**Adjusting pressure to reach a target change in volume per atom in Ti3Mo2C2N3 (R3m)**

For Ti3Mo2C2N3 (R3m), we look for the pressure that gives a change in volume per atom of -4.618 % within 0.200 %. The change in volume per atom is calculated with PBEsol, using VASP 6.6.1. The available settings are 4, 8, 12 and 16 GPa. Values between them cannot be run.

We start at 8 GPa. The result is -2.415 %.

The value is above the target. With only one run we cannot tell which way to move, so we try 16 GPa. The result is -4.548 %. The result meets the target of -4.618 % within the tolerance. The search stops here.